In this example we ask at which pressure the volume per atom of ZrSnSe4 (P-4m2) reaches 24.21 Å³, within 0.08 Å³. We answer the question with calculations using PBE in VASP. It should be kept in mind that runs are possible at 0, 1, 2, 3 and 4 GPa and at no other settings.

We begin at 0 GPa and obtain 25.84 Å³. The value so far is too high. We know that pressure lowers the volume per atom, so the next setting to try is 2 GPa. It gives 24.96 Å³. If we draw a straight line through the last two runs, it meets the target at roughly 3.7 GPa. We therefore take the nearest available setting, 4 GPa, and obtain 24.24 Å³. Since this value is close enough to the target of 24.21 Å³, the search is complete. It took three runs.